Adjusting the biaxial strain in the (10-10) plane to give SiSn7 (P3m1) a chosen mean nearest-neighbour distance

The question here is at which biaxial strain in the (10-10) plane the mean nearest-neighbour distance of SiSn7 (P3m1) reaches 2.794 Å, within 0.001 Å. Calculations with PBE in CP2K 2026.2 answer it. One thing to be aware of is that the setting cannot be varied freely. Runs are possible at -0.75, 0, +0.75 and +1.5 % and at no other values.

I started at +1.5 %, which gives 2.799 Å.

The current result is too high, and stretching a crystal usually moves its atoms apart. Putting those two together, the next setting to try was +0.75 %. It gave 2.794 Å. That is within the tolerance, so the search stops here.